To find which of 10 crystals of space group P4/mmm that contain sulfur reaches a shear modulus of 31 GPa to within 1 GPa, candidates were calculated in turn using PET-OMAD-S as implemented in UPET.

The mean nearest-neighbour distance of each candidate is known from earlier calculations and is listed in the following table.

\begin{tabular}{lr}
\hline
candidate & mean nearest-neighbour distance (Å) \\
\hline
Y2SeS & 2.788 \\
Cd3SnS4 & 2.690 \\
WS2O & 2.113 \\
BaCaS2 & 3.025 \\
Sr2TeS & 3.160 \\
HgPbTeS & 2.911 \\
BaHf2W2S6 & 2.511 \\
SrHf2W2S6 & 2.504 \\
YPbS2 & 2.840 \\
BeHgS2 & 2.547 \\
\hline
\end{tabular}

For crystals of space group P4/mmm that contain sulfur, earlier calculations indicate that the shear modulus is mostly lower where the mean nearest-neighbour distance is larger. The search made use of this. The first candidate is WS2O, whose shear modulus comes out as 62 GPa. Too high a value calls for a larger mean nearest-neighbour distance, so YPbS2, with 2.840 Å, follows and gives 24 GPa. Drawing a straight line through the last two points suggests a mean nearest-neighbour distance of roughly 2.706 Å, and Cd3SnS4, at 2.690 Å, is the closest candidate left. Its value is 31 GPa. Cd3SnS4 meets the target with 31 GPa, after three runs.